Share of Ga replaced by Al as a control on the density of Ga2TeSeS (Cc)

The task is to find the share of Ga replaced by Al at which the density of Ga2TeSeS (Cc) reaches 3.864 g/cm³, within 0.050 g/cm³, using SevenNet-0 calculations in SevenNet. Runs are possible at 0, 25, 50, 75 and 100 % only, so the answer has to be one of these settings.

The first run, at 25 %, gives 4.134 g/cm³.
Since the value is above the target and a single run gives no direction, a second run follows at 75 %, giving 3.662 g/cm³.
From a linear estimate through the last two runs, the target lies near 54 %, so the next run is at 50 %, the closest setting available. It gives 3.890 g/cm³.
With this value inside the tolerance, the search stops after three runs.